Progress on screening crystals of two elements by band gap

Which of these 12 crystals of two elements has a band gap of 2.22 eV, within 0.09 eV? We calculate the band gap one candidate at a time with HSEsol in VASP 6.6.1. All geometries come from an earlier relaxation with PBE. The mean atomic mass is already known for every candidate and is listed below.

```
candidate,structure,mean atomic mass (u)
GaP,zinc blende,50.3
SiGe,P-3m1,50.4
TiGe,zinc blende,60.2
SiGe,Imm2,50.4
LiCl,rock salt,21.2
SiGe,R-3m,50.4
AlSb,rock salt,74.4
Ta2S5,Pmm2,74.6
ZnSe,wurtzite,72.2
AlSb,wurtzite,74.4
AlAs,zinc blende,51.0
TiTe,NiAs type,87.7
```

We lean on earlier results for crystals of two elements, in which a higher mean atomic mass mostly goes together with a smaller band gap.

We began with SiGe (R-3m), whose band gap comes out at 0.96 eV. That is too low, so we moved to a crystal with a lower mean atomic mass: GaP, at 50.3 u. It gives 2.26 eV. This is the one we were looking for, found after two runs.